At which strain along [1-100] under uniaxial stress does MgAl (R-3m) attain a mean nearest-neighbour distance of 2.9592 Å, to within 0.0003 Å? This was determined from PBEsol calculations performed with VASP. Calculations are available only at the following settings: -3, -2, -1 and 0 %.

An initial calculation at 0 % yields 2.9716 Å. Because stretching a crystal usually moves its atoms apart, a value that is too high indicates on which side the target lies. The next run was therefore made at -2 % and yielded 2.9602 Å.

Continuing in the same direction, the calculation at -3 % gives 2.9594 Å. The tolerance is thus satisfied, and the search terminates after three runs.